There are 8 crystals that contain selenium to choose from. The target is a minimum direct gap of 1.4 eV, with a tolerance of 0.1 eV. The candidates are calculated one after another with v2-sregTM in VASP. The crystal structures had been relaxed with r2SCAN before these calculations.

Each candidate has a known mean atomic mass. These values are given below.

```
candidate,structure,mean atomic mass (u)
LiAl3As2Se2,P-4m2,49
Mg2TeSe,P3m1,64
Zn2TeSe,P3m1,84
Al3AuAs2Se2,P-4m2,73
Ca2TeSe,P-6m2,72
ZrZnCu2Se4,I-42m,75
LiInSe2,R-3m,70
Al3CuAs2Se2,P-4m2,57
```

Among crystals that contain selenium, a higher mean atomic mass mostly goes with a smaller minimum direct gap. This is known from earlier results. It helps us choose the next candidate.

I started with ZrZnCu2Se4. The calculation gives 0.9 eV. This is too low. The next choice is Mg2TeSe, which has a lower mean atomic mass of 64 u. Its result is 2.2 eV. This is too high. The next choice is Al3AuAs2Se2, which has a higher mean atomic mass of 73 u. Its result is 0.9 eV. A straight line through the last two results puts the target at a mean atomic mass of about 70 u. Of the remaining candidates, LiInSe2 comes nearest, with 70 u. It gives 1.4 eV. This crystal meets the target. No further candidates need to be checked.